The question addressed was which of 11 films with (11-20) faces attains an ionisation energy of 6.6 eV, within 0.1 eV. The ionisation energy was calculated successively for single candidates, using PBEsol with VASP. The band gap of each candidate is known from earlier calculations and is listed below.

| candidate | crystal structure | film | band gap (eV) |
|---|---|---|---|
| LiSbTe2(11-20) | R-3m | 4.3 Å | 1.1 |
| AlIn4Sb2P3(11-20) | R3m | 4.3 Å | 1.6 |
| Mg2Cd2HgS5(11-20) | R3m | 4.1 Å | 2.2 |
| AlBN2(11-20) | P3m1 | 5.7 Å | 2.3 |
| AlAgTe2(11-20) | P3m1 | 6.6 Å | 0.5 |
| Sc3C2F(11-20) | P-3m1 | 5.0 Å | 0.2 |
| SrAs2O6(11-20) | P-31m | 4.9 Å | 3.2 |
| MgSiN2(11-20) | P3m1 | 7.7 Å | 1.7 |
| CdZnS2(11-20) | R3m | 9.8 Å | 1.9 |
| GaIn2As3(11-20) | P3m1 | 6.3 Å | 0.3 |
| In5BiSb4(11-20) | R3m | 9.3 Å | 0.6 |

Earlier results for films with (11-20) faces show that those with a larger band gap mostly have a higher ionisation energy. This is used to guide the choice of candidates.

1. The search was started with AlIn4Sb2P3(11-20). Its ionisation energy was found to be 5.2 eV.
2. The value falls short of the target. Accordingly, SrAs2O6(11-20), whose band gap is larger at 3.2 eV, was calculated next and yielded 6.6 eV.

This crystal meets the tolerance and is recorded as the result of the search, which required two runs.